Which of the crystals of space group I-42m has the minimum direct gap we want

I used r2SCAN in VASP to find which of 11 crystals of space group I-42m reaches a minimum direct gap of 0.30 eV. The tolerance was 0.06 eV, and each run covered one candidate. From earlier calculations we have the volume per atom for each candidate:

```json
[
  {"candidate": "ScTi2AuO6", "volume per atom (Å³)": 10.920},
  {"candidate": "Ga4AsP3", "volume per atom (Å³)": 20.811},
  {"candidate": "HfBeAg2S4", "volume per atom (Å³)": 21.154},
  {"candidate": "SrCaTi2O6", "volume per atom (Å³)": 11.614},
  {"candidate": "Zn2GaAgSe4", "volume per atom (Å³)": 23.760},
  {"candidate": "KTi2BiO6", "volume per atom (Å³)": 11.801},
  {"candidate": "Cd4Te3Se", "volume per atom (Å³)": 33.571},
  {"candidate": "GaCd2CuS4", "volume per atom (Å³)": 21.860},
  {"candidate": "Cu2HgBr4", "volume per atom (Å³)": 27.559},
  {"candidate": "SrTi2PbO6", "volume per atom (Å³)": 12.052},
  {"candidate": "AlCd2AgS4", "volume per atom (Å³)": 23.264}
]
```

Earlier results tell us something about crystals of space group I-42m. When the volume per atom is larger, the minimum direct gap is mostly smaller. I relied on that. SrTi2PbO6 came first. Its minimum direct gap is 2.37 eV. The result is above the target. I moved to a crystal with a larger volume per atom, Cu2HgBr4 with 27.559 Å³. It comes out at 0.33 eV. That matches the target of 0.30 eV. The search ends with this crystal, after two runs.